**Finding the biaxial strain in the (001) plane that gives YScAlN3 (Imm2) a chosen volume per atom**

At what biaxial strain in the (001) plane does the volume per atom of YScAlN3 (Imm2) come to 12.04 Å³, within 0.03 Å³? Calculations with PET-MAD-S 1.6 in UPET answer this. The available settings are limited to 0, +1.2, +2.4 and +3.6 %.

The first calculation is done at 0 %. It comes out at 11.59 Å³. Our current value is too low, and stretching a crystal usually gives it more volume. The search therefore moves to +2.4 %, which gives 12.04 Å³. The result is close enough to the target, so we are done after two runs.